There are 12 crystals that contain zirconium to choose from. The aim is a formation energy of −0.298 eV/atom, within 0.070 eV/atom. Candidates are calculated one after the other with PET-OMAD-S in UPET 0.3.1. We begin with known results. Earlier calculations provide the mean nearest-neighbour distance of each candidate, as listed below.

| candidate | mean nearest-neighbour distance (Å) |
|---|---|
| Zr3Ti2VC6 (C2/m) | 2.186 |
| Zr2HfN3 (P-3m1) | 2.252 |
| ZrHf2C2N (P-3m1) | 2.274 |
| Zr5SiN8 (F-43m) | 2.008 |
| ZrWMo (Imma) | 2.819 |
| ZrTiSi2Ge2 (C2) | 2.636 |
| ZrHfNbN3 (P3m1) | 2.218 |
| ZrHfV2Re2 (Pmma) | 2.729 |
| ZrTi5 (P-62m) | 2.880 |
| ZrSi (Pnma) | 2.588 |
| ZrTi (P-3m1) | 2.908 |
| ZrWSi (Ima2) | 2.616 |

For crystals that contain zirconium, earlier results indicate that the mean nearest-neighbour distance and the formation energy tend to rise together. This informs which candidate to try.

The search starts with ZrTi5, which gives 0.024 eV/atom. Too high. We move to a smaller mean nearest-neighbour distance and select ZrHfV2Re2, with 2.729 Å. There the value is −0.328 eV/atom. The search is complete after two runs. This is the crystal sought.